For HfTiV2O8 (Imm2), we want the biaxial strain in the (001) plane at which its volume per atom equals 10.30 Å³ within 0.02 Å³. Runs with LDA in Quantum ESPRESSO settle this. Only the settings -0.8, 0, +0.8 and +1.6 % were available for the calculations.

At 0 %, the first calculation gives 10.26 Å³. The value so far is too low. Since stretching a crystal usually gives it more volume, the next setting should lie on the side that corrects this, so we try +1.6 %, which gives 10.47 Å³. The runs at 0 % and +1.6 % lie on either side of the target, so we go to +0.8 % between them, which gives 10.36 Å³. The results for 0 % and +0.8 %, two neighbouring settings, bracket the target of 10.30 Å³, but each lies outside the tolerance. The nearest is the one for 0 %, which gives 10.26 Å³. A straight line between the two results crosses the target at about +0.32 %.